Finding which of the 12 crystals that contain scandium has a formation energy of -2.02 eV/atom, within 0.05 eV/atom, meant calculating the candidates one after the other, which I did with PBE in VASP.

Earlier calculations give the volume per atom for every candidate, and I have collected these in the following table.

```
candidate    structure  volume per atom (Å³)
Sc5Cr2B2C5        Cmmm                 12.24
LaSc3Si4Ge4       C222                 19.85
YSc2AlN4           R3m                 11.55
Sc2CuSiN4        P-6m2                 11.81
YSc2In2N5         Cmmm                 12.87
LiScCr2O4         Pmmm                 10.63
Sc2Pb         P6_3/mmc                 23.76
Sc2Nb2AgAu          Cm                 19.28
Sc2VSi2           C2/m                 17.68
ScGaGeTe4        I-4m2                 29.14
Sc2MnRh5B2      P4/mbm                 13.45
Sc3CoSiGe         Pnma                 18.24
```

Among crystals that contain scandium, a larger volume per atom has mostly gone with a higher formation energy in earlier results, which helped decide which candidate to try.

To begin with I took ScGaGeTe4, which gave -0.42 eV/atom. That is too high, so next I took a crystal with a smaller volume per atom: Sc5Cr2B2C5, whose volume per atom is 12.24 Å³. It gave -0.33 eV/atom. The result for Sc5Cr2B2C5 moved away from the target, against the rule of thumb, so the volume per atom is clearly not all that counts. I carried on with the search from there. To bring the value down, the next candidate needed a smaller volume per atom, so I took LiScCr2O4 (10.63 Å³), which gave -2.02 eV/atom. That matches -2.02 eV/atom, so this crystal is the one the search was after.